At which pressure does the volume per atom of CdTe (zinc blende) hit 35.124 Å³, within 0.200 Å³? We find out by running PET-MAD-S 1.6 calculations in UPET. The settings available for runs are 0, 2, 4 and 8 GPa, and only those.

Starting point: 4 GPa, which gives 32.296 Å³. So far the result is too low. We know that pressure lowers the volume per atom, so that points to 0 GPa as the next setting. It gives 35.203 Å³. Close enough to the target of 35.124 Å³, so we are done after two runs. Interpolated between runs, the setting for exactly 35.124 Å³ comes to about 0.11 GPa.